Which of these 10 films that contain rubidium has an ionisation energy of 2.99 eV, within 0.10 eV? Each candidate is calculated in turn, with PBEsol in GPAW. From earlier calculations, the band gap is known for every candidate. It is listed below.

| candidate | crystal structure | film | band gap (eV) |
|---|---|---|---|
| RbF(001) | rock salt | 14.0 Å | 5.03 |
| CsRbCl2(110) | P4/mmm | 6.7 Å | 4.61 |
| RbInS2(110) | I-42d | 7.8 Å | 2.05 |
| RbInBr4(010) | P2_1/c | 7.2 Å | 2.54 |
| Rb2S3(100) | Cmc2_1 | 14.7 Å | 1.32 |
| Cs5RbCl6(10-10) | P-3m1 | 8.4 Å | 3.51 |
| Cs2RbI3(110) | I4/mmm | 11.3 Å | 3.91 |
| Rb4PdPtC4(010) | C2/m | 5.3 Å | 0.85 |
| RbBr(001) | – | 10 Å, Rb at the surface | 4.28 |
| Rb2K3Cl5(010) | C2/m | 10.7 Å | 4.32 |

Among films that contain rubidium, earlier results link the two properties. When the band gap is larger, the ionisation energy is mostly higher. The choice follows this.

1. The search begins with RbBr(001), whose ionisation energy is 5.85 eV.
2. The result is above the target. So the next pick is Rb2S3(100), with a smaller band gap of 1.32 eV. It gives 4.51 eV.
3. Since the result is too high, the next candidate has a smaller band gap. This is Rb4PdPtC4(010), with 0.85 eV. Its result: 1.44 eV.

Summary of the search. Expected range of the band gap: 0.85 eV to 1.32 eV. Untried candidates in that range: none. Closest result: Rb2S3(100), with 4.51 eV. The search ends without finding the wanted crystal.